The question here is which of 10 crystals that contain sodium has a formation energy of -0.801 eV/atom to within 0.060 eV/atom. We calculate the formation energy candidate by candidate with PBE+D3(BJ), using CP2K 2026.2. The mean nearest-neighbour distance of each candidate is known from earlier calculations and is listed below.

| candidate | structure | mean nearest-neighbour distance (Å) |
|---|---|---|
| Na2ClF | P4/mmm | 2.62 |
| NaS | P-62m | 2.49 |
| Na3PN2O6 | Imm2 | 1.62 |
| NaBCl4 | Cmcm | 2.04 |
| NaAgCl2 | R-3m | 2.78 |
| Na2InSn | P6_3/mmc | 3.09 |
| NaBiS2 | P4/mmm | 2.76 |
| NaSb | rock salt | 3.07 |
| Na3Bi | Fm-3m | 3.28 |
| Na6BrClO2 | P4/mmm | 2.43 |

Earlier work on crystals that contain sodium shows that their mean nearest-neighbour distance and formation energy mostly rise together: a larger mean nearest-neighbour distance tends to mean a higher formation energy. This informs our choice.

For Na3Bi, the first candidate, we obtain -0.378 eV/atom.

This is too high, so we turn to a crystal with a smaller mean nearest-neighbour distance: NaSb, whose mean nearest-neighbour distance is 3.07 Å. It gives 0.221 eV/atom.

The result for NaSb moved away from the target, against the rule of thumb, so the mean nearest-neighbour distance is not all that matters here. We continue the search. Since the value is too high, the next candidate should have a smaller mean nearest-neighbour distance. We chose Na6BrClO2, with 2.43 Å, and found -1.563 eV/atom.

Following a straight line through the previous two results, the target lies at a mean nearest-neighbour distance of about 2.70 Å. We therefore take NaBiS2, whose mean nearest-neighbour distance of 2.76 Å is closest among the rest, and obtain -0.809 eV/atom.

This meets the target of -0.801 eV/atom within the tolerance, so the search ends with this crystal.